Calculations with LDA in VASP were run on one candidate at a time to find which of 14 crystals of three elements had a volume per atom of 10.612 Å³, within 0.800 Å³. Each candidate is listed below with its mean atomic mass, which was known before the search.

| candidate | structure | mean atomic mass (u) |
|---|---|---|
| Hg2AsI | R3m | 150.75 |
| Pt2RhIr | P3m1 | 171.32 |
| Mn3CoNi8 | P4/mmm | 57.77 |
| CdSnO2 | P4mm | 65.78 |
| TaNb4N5 | R-3m | 62.26 |
| Co2Cu11Ag3 | P3m1 | 71.28 |
| Ca2FeI6 | Fm-3m | 99.71 |
| MnNi2Sb | P4_2/mmc | 73.52 |
| B2PN | P-4m2 | 16.65 |
| TaNbSi | P3m1 | 100.65 |
| VCoSe4 | Cmmm | 70.96 |
| Hf2Al3Rh | R-3m | 90.14 |
| GaAgTe2 | P3m1 | 108.20 |
| Zn3TeS2 | P3m1 | 64.64 |

For crystals of three elements, earlier results indicated that volume per atom mostly rose with mean atomic mass, with a higher mean atomic mass giving a larger volume per atom. Candidates were chosen accordingly.

The first candidate was Co2Cu11Ag3, with a volume per atom of 11.952 Å³.

To bring the value down toward the target, Zn3TeS2 was taken next for its lower mean atomic mass of 64.64 u. The result was 21.322 Å³.

The result for Zn3TeS2 did not follow the rule of thumb and moved away from the target. Mean atomic mass was evidently not all that mattered, and further candidates were calculated. Since the last result exceeded the target, B2PN was tried next, as its mean atomic mass of 16.65 u was lower. It gave 8.459 Å³.

Being too low, the value called for a crystal with a higher mean atomic mass. Mn3CoNi8, at 57.77 u, was chosen and gave 10.255 Å³.

Its result lay close enough to the target of 10.612 Å³, so this was the crystal that was looked for.